# Candidates from crystals of space group R-3m with a target density

To find which of 9 crystals of space group R-3m reaches a density of 2.3 g/cm³ within 0.2 g/cm³, the density is calculated for one candidate after another with PBEsol in VASP.

Each candidate's mean atomic mass is available in advance, as listed here.

\begin{tabular}{lr}
\hline
candidate & mean atomic mass (u) \\
\hline
LaCuPO & 62 \\
K3NaFeCl6 & 37 \\
Al2FeCo4Mo & 55 \\
BaAg2Pb & 140 \\
TiAl & 37 \\
ZrNb3C4 & 52 \\
Al4Cd & 44 \\
Fe3Ni2 & 57 \\
Sr2CuBrO2 & 58 \\
\hline
\end{tabular}

Among crystals of space group R-3m, a higher mean atomic mass mostly goes with a higher density, according to earlier results. The search uses this. The first candidate is Al2FeCo4Mo, with a calculated density of 7.8 g/cm³. This is too high, so the next candidate has a lower mean atomic mass: K3NaFeCl6, with 37 u. It gives 2.2 g/cm³. This is the crystal that was looked for, after two runs.